This entry tracks a search over biaxial strain in the (001) plane for BaSrZrSnO6 (F-43m). The target is a density of 6.399 g/cm³ within 0.020 g/cm³, and each run uses LDA in VASP. Of all possible settings, only -2, -1, 0, +1 and +2 % can be used in a run.

A first run is made at +2 % and gives 6.227 g/cm³.

With the value too low and the fact that stretching a crystal usually lowers its density, +1 % is the next setting to run. It yields 6.319 g/cm³.

Drawing a straight line through the two latest results puts the target at about +0.1 %, so 0 % is used as the nearest available setting. Result: 6.411 g/cm³.

Close enough to 6.399 g/cm³. Done after three runs.